Exercise: find the pressure for which the lattice parameter c of Si5C3 (Pm) equals 6.97 Å to within 0.01 Å. We use PBEsol, as implemented in Quantum ESPRESSO 7.5. The allowed settings are 0, 3, 6 and 12 GPa, and no others.

We begin at 0 GPa. The result is 7.03 Å. Physics helps here: pressure usually shortens the lattice parameters. The current value is too high. So we move to 3 GPa. Its result is 6.97 Å. This lies within the tolerance, so we are done.